For Ti2NbVO8 (Cmm2), we look for the strain along [010] under uniaxial stress at which the density equals 4.403 g/cm³ within 0.006 g/cm³. Each run uses MACE-MPA-0 in MACE 0.3.16. Our calculations admit no settings other than 0, +1.2, +2.4 and +3.6 %.

A first calculation at 0 % returns 4.524 g/cm³.

The value so far is too high. Since stretching a crystal usually lowers its density, the next run moves to +2.4 %, which gives 4.443 g/cm³.

Drawing a straight line through the last two results, we expect the target at about +3.6 %. The nearest setting we can use is +3.6 %, which yields 4.402 g/cm³.

That meets the target: at +3.6 % the value is 4.402 g/cm³, after three runs.